The task is to find a crystal with a band gap of 1.08 eV, within 0.10 eV, among 10 crystals that contain magnesium. Each candidate is calculated separately with WC in Elk. The calculations start from structures relaxed with another method, PBEsol.

For each candidate, the mean atomic mass is known in advance, as listed below.

| candidate | structure | mean atomic mass (u) |
|---|---|---|
| MgZnO2 | P4/mmm | 30.4 |
| MgO | rock salt | 20.2 |
| LiMgN | half-Heusler | 15.1 |
| MgTl | CsCl type | 114.3 |
| MgZnTe2 | P3m1 | 86.2 |
| LiMgSb | half-Heusler | 51.0 |
| CaMgAsI | Pmm2 | 66.6 |
| MgO | wurtzite | 20.2 |
| Na2MgPb | P6_3/mmc | 69.4 |
| MgCdTe2 | P3m1 | 98.0 |

Among crystals that contain magnesium, a higher mean atomic mass has in earlier results mostly gone together with a smaller band gap. The search draws on this tendency. The first candidate is MgZnO2. Its band gap comes out as 1.57 eV. This is too high, so a crystal with a higher mean atomic mass comes next. It is LiMgSb, with a mean atomic mass of 51.0 u, and it gives 1.08 eV. This value is close enough to the target of 1.08 eV. The search among the crystals ends here.